Screening sheets that contain hafnium by work function

To find which of 13 sheets that contain hafnium reaches a work function of 4.7 eV (within 0.1 eV), I calculated candidates one after the other using PBE+D3(BJ) in GPAW. The table below collects the mean nearest-neighbour distance of the candidates from earlier calculations.

```
candidate                       form  mean nearest-neighbour distance (Å)
Hf2VSe6                 single layer                                 2.59
HfSnSe4                     2 layers                                 2.69
ZrHfAs2Br2              single layer                                 2.68
HfTaVSe6                single layer                                 2.57
Hf3Te2Se3S                  2 layers                                 2.66
ZrHfTe2Se2                  2 layers                                 2.74
Hf3Te2Se2S2                 2 layers                                 2.63
Hf3SnSe8                single layer                                 2.69
HfTeSe                  single layer                                 2.74
HfNbS4                  single layer                                 2.49
HfTe2        turned 180°, Te over Hf                                 2.87
HfTaTe4                 single layer                                 2.82
ZrHfTiSe6                   2 layers                                 2.60
```

The guide here was a trend from earlier results for sheets that contain hafnium, in which a larger mean nearest-neighbour distance mostly comes with a smaller work function.

The first candidate was HfTaVSe6, and its work function came out as 5.1 eV. The value was above the target. Going to a larger mean nearest-neighbour distance meant Hf3Te2Se3S, at 2.66 Å, which gave 4.9 eV. With the result too high, Hf3SnSe8 came next because of its larger mean nearest-neighbour distance (2.69 Å). It gave 5.7 eV. With Hf3SnSe8, the value went the wrong way despite the rule of thumb. The mean nearest-neighbour distance evidently isn't the whole story. With the result too high, HfTe2 came next because of its larger mean nearest-neighbour distance (2.87 Å). It gave 4.8 eV. That puts it within the tolerance, so I stopped the search with this crystal.